The search covers 10 crystals that contain sodium for a formation energy of −2.53 eV/atom ± 0.09 eV/atom. Each candidate is calculated separately with PET-MAD-S 1.6 in UPET 0.3.1.

Each candidate's mean atomic mass is known in advance:

| candidate | structure | mean atomic mass (u) |
|---|---|---|
| Na5LiBr2Cl4 | C2 | 35.3 |
| Na3Li3Br2Cl4 | C2/m | 32.6 |
| CsNaF2 | P4/mmm | 48.5 |
| NaAsF6 | R-3 | 26.5 |
| NaLi4F5 | R-3m | 14.6 |
| NaAsBrN | R3m | 48.0 |
| Na3Sc3Ag6As4P2 | P321 | 67.4 |
| Na4Hg2SbAs | Amm2 | 86.2 |
| NaBBr4 | Cmcm | 58.9 |
| NaAgCl2 | Pmmn | 50.4 |

The choice is guided by earlier results for crystals that contain sodium: where the mean atomic mass is higher, the formation energy is mostly higher as well. Candidate one, NaBBr4, yields −1.09 eV/atom. The value is too high. NaAsF6, whose mean atomic mass is lower at 26.5 u, gives −2.56 eV/atom. The target is met within the tolerance, and this crystal ends the search.